### Searching crystals that contain magnesium for a target density

Goal: find, among 13 crystals that contain magnesium, a crystal whose density is 4.917 g/cm³ within 0.200 g/cm³. Calculations use PBEsol in VASP, one candidate at a time.

The mean atomic mass of each candidate is already known and is listed below.

```
candidate      structure  mean atomic mass (u)
MgZr2PbO6           Pmm2                  51.0
MgCdWGeO6             R3                  48.9
MgZnGeSb2          P-6m2                  81.2
Mg3AlSi8            R-3m                  27.0
Mg3As2             P-3m1                  44.6
Mg3ZnCdTe5            Pm                  88.9
Y3Mg2In            P-3m1                  71.7
Mg3Al           P6_3/mmc                  25.0
Mg2TaBiN4          I-4m2                  61.8
MgCu4SeS4            R3m                  48.6
Mg2BeCd2Te5          R3m                  92.0
MgSc2Ga2CdO8          Pm                  35.3
Mg3ZnBe2Cd2S8         P2                  39.9
```

Within crystals that contain magnesium, earlier results mostly pair a higher mean atomic mass with a higher density. The selection follows this.

A first calculation on MgZr2PbO6 returns 5.957 g/cm³. Above target, so the next pick is MgSc2Ga2CdO8, whose mean atomic mass, 35.3 u, is lower. Result: 4.971 g/cm³. That matches the target within tolerance, and the search ends with this crystal.